# Searching among crystals that contain selenium for a chosen minimum direct gap

The aim is to find which of 13 crystals that contain selenium has a minimum direct gap of 3.56 eV, within 0.07 eV. The minimum direct gap is calculated with DD-r2SCANH in the unnamed code, one candidate at a time. Structural relaxation was carried out in advance with r2SCAN, and the values were calculated for those structures.

The following table lists the candidates together with their known mean atomic mass.

```
candidate   structure  mean atomic mass (u)
HfSe2           I-42d                 112.1
LiGaSeS    I2_12_12_1                  46.9
Mg4BeSe5          I-4                  50.1
Zn4BeSe5          I-4                  66.5
SnSe2           I-42d                  92.2
BeCd2Se3           Cc                  78.5
LiInSeS    I2_12_12_1                  58.2
Ge3Se4O2           P1                  62.9
MgCd2Se3           Cc                  81.0
BeCd4Se5          I-4                  85.4
GeSe2           I-42d                  76.9
MgSe        rock salt                  51.6
ZrSe2           I-42d                  83.1
```

The search is guided by a trend seen in earlier results for crystals that contain selenium, where a higher mean atomic mass mostly comes with a smaller minimum direct gap. We begin with ZrSe2, for which the calculation gives 3.13 eV. The value is below the target. The next candidate therefore has a lower mean atomic mass: GeSe2, at 76.9 u, gives 3.09 eV. The calculation for GeSe2 did not follow the rule of thumb, as its result lies further from the target. The mean atomic mass is thus only a rough guide, and the search proceeds. Since the last result is too low, Zn4BeSe5 is chosen next for its lower mean atomic mass of 66.5 u. The calculation gives 3.33 eV. A straight line through the last two results puts the target at a mean atomic mass of about 56.5 u. Of the crystals left, LiInSeS comes nearest (58.2 u), and it gives 3.54 eV. This crystal meets the requirement, and the search is complete after four runs.